### Among crystals of space group P4/mmm that contain oxygen, one with the right Young's modulus

Which of 13 crystals of space group P4/mmm that contain oxygen has a Young's modulus of 133 GPa, within 4 GPa? To find out, the Young's modulus is calculated with MACE-MPA-0 in MACE, one candidate at a time.

From earlier calculations, the formation energy of each candidate is already known:

```
candidate   formation energy (eV/atom)
MgZn3O4                        -1.7840
BaGe2PbO6                      -1.8249
Pt2SeO                          0.3665
NaLaRu2O6                      -1.7950
Ba2TaInO6                      -2.7613
Ba2HfRuO6                      -2.6958
BaSrPb2O6                      -1.7998
Ba3Zr2HfO9                     -3.4287
Mg2HfTiO6                      -2.6956
Ba2HfTaO6                      -3.2497
Ce2AlRuO6                      -2.6626
La2ScTiO6                      -3.4274
Sr3Ta2SnO9                     -2.7938
```

Among crystals of space group P4/mmm that contain oxygen, a higher formation energy has mostly gone with a lower Young's modulus in earlier results, and the search uses this to pick candidates.

For Ba2HfTaO6, the first candidate, the result is 205 GPa.

The value is above the target, so the next choice is BaSrPb2O6, with a higher formation energy of -1.7998 eV/atom, and it gives 135 GPa.

This is the crystal the search was looking for, found after two runs.